Finding the biaxial strain in the (001) plane that gives Rb2Se (antifluorite) a chosen minimum direct gap

Our task is to find the biaxial strain in the (001) plane at which Rb2Se (antifluorite) has a minimum direct gap of 2.50 eV, within 0.01 eV. Calculations with r2SCAN, run in VASP, will answer it. We can carry out runs at -1.2, 0, +1.2 and +2.4 % and at no other settings.

Our first calculation is made at +2.4 %. It gives 2.40 eV.

Starting at an end of the range gave a value that was too low. That leaves a single direction to search in, and the next choice is +1.2 %. It yields 2.45 eV.

The last two points, joined by a straight line, reach the target at about 0.0 %. At 0 %, the nearest setting, the result is 2.50 eV.

That is close enough to the target of 2.50 eV, so we stop.

The table below lists all runs described above, in the order in which they were carried out.

| strain (%) | minimum direct gap (eV) |
|---|---|
| 2.4 | 2.40 |
| 1.2 | 2.45 |
| 0 | 2.50 |